Locating a crystal of a given minimum direct gap among crystals that contain indium

Using SCAN in GPAW, we calculate the minimum direct gap of 13 crystals that contain indium one by one until one reaches 0.658 eV within 0.100 eV. The structures come from a prior relaxation with r2SCAN. The known mean atomic mass of all candidates appears in the table below.

| candidate | structure | mean atomic mass (u) |
|---|---|---|
| InTe | I4/mcm | 121.2 |
| Al4In2As3P3 | Cm | 54.6 |
| ScInAg2S4 | P2/m | 63.0 |
| In5AsP4 | Cm | 77.3 |
| Na3InF6 | Fm-3m | 29.8 |
| Zn2Ga3InO8 | R-3m | 41.6 |
| GaInCu2S4 | I-42m | 55.0 |
| Mg2InCuS4 | I-42m | 44.4 |
| Zn2Al3InO8 | R-3m | 32.5 |
| In2H2C | I-4m2 | 48.7 |
| YScIn2N4 | P4mm | 52.4 |
| Ga3In3As5P | Pmm2 | 79.9 |
| AlGaInAs3 | Imm2 | 72.7 |

Earlier work on crystals that contain indium shows the minimum direct gap mostly falling as the mean atomic mass rises, so candidates with a higher mean atomic mass are expected to have a smaller minimum direct gap.

Our first calculation, on InTe, returns 0.257 eV. Since the value lies below the target, we choose a lower mean atomic mass and calculate Ga3In3As5P (79.9 u), which gives 0.284 eV. The result falls short of the target. We therefore pick AlGaInAs3, whose mean atomic mass is lower at 72.7 u, and obtain 0.810 eV. A linear estimate from the last two results suggests a mean atomic mass of about 74.8 u. Among those left, In5AsP4 is nearest, at 77.3 u. Its result is 0.671 eV. That matches the target of 0.658 eV, and the search stops after four runs.